The Debye temperature of crystals of three elements: a targeted search

Aim of this experiment: find, among 10 crystals of three elements, one with a Debye temperature of 531.82 K (tolerance 20.00 K). Method: PBE in the unnamed plane-wave code, one candidate after the other.

For each candidate, the mean nearest-neighbour distance is known from previous calculations, as listed here.

| candidate | structure | mean nearest-neighbour distance (Å) |
|---|---|---|
| YAl2N3 | P-3m1 | 2.155 |
| YAlIn2 | P4/mmm | 3.188 |
| Y2AlIn5 | I4/mmm | 3.240 |
| CdSnP2 | I-42d | 2.561 |
| Sc2HgS4 | P-42m | 2.478 |
| TiMn2Mo | Heusler | 2.576 |
| TiNbMo2 | C2/m | 2.724 |
| SrTiO3 | cubic perovskite | 2.131 |
| ScInN2 | P4/nmm | 2.248 |
| Sc2CN | R-3m | 2.281 |

To guide the choice, we rely on a trend seen in earlier results for crystals of three elements: where the mean nearest-neighbour distance is larger, the Debye temperature is mostly lower.

The first calculation, for ScInN2, gives 601.42 K.

Too high. The next candidate should have a larger mean nearest-neighbour distance, so we take Sc2CN, whose mean nearest-neighbour distance is 2.281 Å. Result: 697.59 K.

Contrary to the rule of thumb, Sc2CN took us further from the target. The mean nearest-neighbour distance evidently does not decide everything, and the search goes on. Since we are above the target, we move to a larger mean nearest-neighbour distance. TiMn2Mo, at 2.576 Å, gives 518.66 K.

That meets the target of 531.82 K, so the search stops with this crystal.